**A target maximum zone-centre phonon frequency without LO shift among crystals that contain gallium**

Among 8 crystals that contain gallium, a crystal with a maximum zone-centre phonon frequency without LO shift of 716.06 cm⁻¹ within 20.00 cm⁻¹ is sought. The maximum zone-centre phonon frequency without LO shift is calculated for one candidate at a time, with PET-OMat-S+D3(BJ) in UPET 0.3.1. The table below lists the known mean atomic mass of each candidate.

```
candidate      structure  mean atomic mass (u)
Al3Ga2InP6            Pm                    43
GaCuW2O8              P2                    52
Sr2CaGa3Ge3H3         R3                    54
GaIn5P6            P-4m2                    69
AlGaInSb3             Cm                    96
Ga3InTeSe3          P3m1                    86
GaInBP3             P3m1                    48
AlGa4InN6             R3                    42
```

Earlier results for crystals that contain gallium show that those with a higher mean atomic mass mostly have a lower maximum zone-centre phonon frequency without LO shift. For crystals that contain gallium, this is used to guide the choice. Calculation of the first candidate, AlGaInSb3, yields 321.36 cm⁻¹. A lower mean atomic mass is sought because the last value is too low. The candidate GaIn5P6 (69 u) is taken and gives 344.09 cm⁻¹. As the last value lies below the target, Al3Ga2InP6, with a lower mean atomic mass of 43 u, follows. It yields 457.31 cm⁻¹. With the result too low, AlGa4InN6 is calculated next, as its mean atomic mass of 42 u is lower. The value obtained is 703.55 cm⁻¹. This crystal is therefore the one sought, and the search ends after four runs.